BN (Fmm2): matching a target band gap by adjusting the number of layers

The question here is at which number of layers the band gap of BN (Fmm2) reaches 3.77 eV, within 0.01 eV. We answer it with non-SCC DFTB+LJ calculations in DFTB+. The geometries used here come from an earlier relaxation with rev-vdW-DF2. Runs can be done at 1, 2, 3 and 4 layers, but not at any setting in between or beyond.

At 3 layers, the first result is 3.80 eV. The value is above the target, but one run alone cannot tell us which way to move. A second run at 4 layers gives 3.77 eV. That falls close enough to 3.77 eV, and the search is done.